For ZrGeO4 (Pmn2_1), the goal is a volume per atom of 11.46 Å³, with a tolerance of 0.05 Å³. The setting to vary is the biaxial strain in the (100) plane, and each run is an r2SCAN calculation in VASP. The available runs cover -1.5, 0, +1.5 and +3 % and nothing in between.

The first run, at 0 %, gives 11.11 Å³. The value so far is too low. Since stretching a crystal usually gives it more volume, the next setting to try is +3 %, which gives 11.55 Å³. Since the target falls between the values at 0 % and +3 %, we try +1.5 %, which sits between them, and get 11.32 Å³. The search ends without a match. The target, 11.46 Å³, falls between the results for +1.5 % and +3 %, two adjacent settings, yet both miss it by more than the tolerance. The nearest result is 11.55 Å³, from +3 %. Drawing a straight line between the two results puts the target at roughly +2.4 %.

The following table collects each run described so far, from first to last.

```
strain (%)  volume per atom (Å³)
0                          11.11
3                          11.55
1.5                        11.32
```